For LiGaO2 (Pna2_1), I need the share of O replaced by S that brings the mean nearest-neighbour distance to 1.926 Å, within 0.010 Å. The runs use SevenNet-0 in SevenNet 0.13.0. I have no settings other than 0, 25, 75 and 100 % to work with.

At 100 % the result is 2.332 Å. Since the first run sat at an extreme setting and gave too high a value, only one direction is left to search. The next run used 25 %. It gave 1.963 Å. Right way, too small a step. I try 0 %, which gives 1.902 Å. The search ends without a match. 0 % and 25 % are neighbouring settings whose results bracket 1.926 Å, yet both miss the tolerance. I keep 0 % as the closest, at 1.902 Å. Interpolating linearly, 1.926 Å would be reached at about 10 %.